A crystal with a band gap of 8.2 eV, within 0.3 eV, is sought among 8 crystals that contain aluminium. One candidate at a time is calculated with DD-RSH-CAM in VASP. Structure relaxation had been done separately with r2SCAN. The candidates and their known mean atomic masses are listed below.

```
candidate   structure  mean atomic mass (u)
AlGaCu2Te4        I-4                    92
Al2GaInP4        Amm2                    45
Al2GaInN4        Amm2                    37
AlSb         wurtzite                    74
Al2O3             R3m                    20
MgAl2O4           R3m                    20
Zn2AlAgS4       I-42m                    49
Al5InSb6         C222                    82
```

We rely on a trend found in earlier results for crystals that contain aluminium. A higher mean atomic mass there mostly comes with a smaller band gap. This trend informs which candidate to try. The first calculation, for Al5InSb6, gives 1.7 eV. Too low a result calls for a lower mean atomic mass. The candidate Al2O3, at 20 u, gives 8.0 eV. The crystal therefore meets the target. No further candidates were examined.